Candidates for a given elastic constant C12 among crystals that contain scandium

It is to be found which of 15 crystals that contain scandium reaches an elastic constant C12 of 153 GPa to within 4 GPa. For this, SevenNet-0 calculations in SevenNet 0.13.0 are run on one candidate at a time. Earlier calculations provide the volume per atom of every candidate, as shown below.

\begin{tabular}{lrr}
\hline
candidate & structure & volume per atom (Å³) \\
\hline
ScFeS3 & cubic perovskite & 16.3 \\
La2LuScO6 & P3m1 & 14.5 \\
ScNiSb & half-Heusler & 19.1 \\
Sr2ScNbO6 & P4/mmm & 13.8 \\
Sc2SnPbO6 & R3 & 13.5 \\
Sc4CdPb & P-6m2 & 23.6 \\
MgScGaO4 & R3m & 11.6 \\
Sc3GaN4 & R-3m & 11.0 \\
Sc3In2N5 & I4/mmm & 12.1 \\
Sc3InN4 & Pm-3m & 11.9 \\
Ba3Sc2O5F2 & I4/mmm & 16.6 \\
ScNbInC & P6\_3mc & 17.0 \\
ScInSe2 & R3m & 26.3 \\
ScInO3 & cubic perovskite & 13.6 \\
YScInN3 & I4mm & 13.2 \\
\hline
\end{tabular}

Earlier results for crystals that contain scandium show that those with a larger volume per atom mostly have a lower elastic constant C12. This trend is used to guide the choice of candidates. A first calculation was made for ScNbInC, giving 95 GPa. The value is too low. The search moves to a smaller volume per atom. For Sc3GaN4, with 11.0 Å³, the result is 155 GPa. This is the crystal that was looked for, and no further candidates are examined. In total, two runs were required.